Al3BSb2As2 (Amm2): determination of the share of Al replaced by In required for a specified formation energy

We require the share of Al replaced by In that brings the formation energy of Al3BSb2As2 (Amm2) to 0.0808 eV/atom (tolerance 0.0080 eV/atom). Runs were made with VASP at the PBEsol level. For this study, calculations are possible at 0, 33.3, 66.7 and 100 % and at no other setting.

The initial run was made at 100 % and gave 0.1646 eV/atom. Because the first setting was at the edge of the range and its value was too high, the remaining settings all lie in one direction. 33.3 % follows and returns 0.0788 eV/atom. That lies within tolerance, and no further runs are needed. An interpolation between the results places an exact 0.0808 eV/atom at about 34.9 %.